## On locating a prescribed elastic constant C12 among crystals that contain phosphorus

One of 12 crystals that contain phosphorus with an elastic constant C12 of 53.5 GPa, within a tolerance of 3.0 GPa, is sought. The candidates are calculated in turn with PET-OMAD-S, using UPET 0.3.1.

Earlier calculations provide the mean nearest-neighbour distance for every candidate. These values are collected in the following table.

| candidate | structure | mean nearest-neighbour distance (Å) |
|---|---|---|
| Ga3As2P | I-4m2 | 2.4084 |
| Ca2PI | R-3m | 2.9491 |
| Li2PbPN | P4/mmm | 2.2502 |
| Al2GaPN2 | P3m1 | 1.9897 |
| Lu3InP | Pm-3m | 2.7391 |
| Ga8SbP5N2 | R3m | 2.2168 |
| In6Sb2AsP3 | P3m1 | 2.6075 |
| InB3P4 | R3m | 2.0363 |
| Al4As3P | I-42m | 2.4091 |
| Cu6AsP | P4/mmm | 2.5376 |
| Al2In2Sb3P | R3m | 2.6104 |
| AlTlPt4P3I3 | P3m1 | 2.5150 |

For crystals that contain phosphorus, a larger mean nearest-neighbour distance has mostly been found to go with a lower elastic constant C12 in earlier results, and the choice of the next candidate is guided accordingly.

The calculation is first performed for In6Sb2AsP3, yielding an elastic constant C12 of 36.5 GPa. This result is too low, so a crystal with a smaller mean nearest-neighbour distance is taken next: Al4As3P, with a mean nearest-neighbour distance of 2.4091 Å. It gives 54.3 GPa. The target of 53.5 GPa is met within the tolerance, and the search among the crystals ends here.